**Finding the pressure at which GeSn4Te3S2 (I4mm) reaches a target volume per atom**

In this protocol the pressure is varied until the volume per atom of GeSn4Te3S2 (I4mm), calculated with SevenNet-l3i5 in SevenNet, matches 28.41 Å³ within 0.05 Å³. The setup permits computations at 0, 0.5, 1 and 1.5 GPa, and no further settings are included in the series.

We begin at 0.5 GPa, where the calculation yields 28.76 Å³. As the current result is too high and pressure lowers the volume per atom, the search continues on the side this indicates, with 1 GPa. That run gives 28.40 Å³.

Since this falls inside the tolerance, the search ends, after two runs in total. From interpolation between the runs, a value of exactly 28.41 Å³ corresponds to a setting of about 0.986 GPa.